Search for a target Debye temperature among crystals of space group R-3

The question was which of 10 crystals of space group R-3 had a Debye temperature of 515.98 K, within 8.00 K. I calculated the Debye temperature for one candidate at a time with SevenNet-0+D3(BJ) in SevenNet 0.13.0. Earlier calculations had given the volume per atom for every candidate, listed below.

```
candidate      volume per atom (Å³)
KTaO3                         15.27
AlGaIn2O6                     10.71
Li8GeO6                        7.94
GaInO3                        11.39
Na2Sr6BiSbO12                 15.03
Lu4Ti3O12                     10.94
ScGaIn2O6                     11.93
La2AlGaO6                     11.40
LiTa2CuO6                     10.92
LiBiO3                        12.48
```

Earlier results for crystals of space group R-3 showed that those with a larger volume per atom mostly had a lower Debye temperature, so I used that to guide the choice. First I calculated GaInO3. Its Debye temperature was 455.10 K. That was too low, so I took a crystal with a smaller volume per atom next: AlGaIn2O6, with a volume per atom of 10.71 Å³. It gave 515.98 K. That matched the target of 515.98 K within the tolerance, which made this crystal the answer.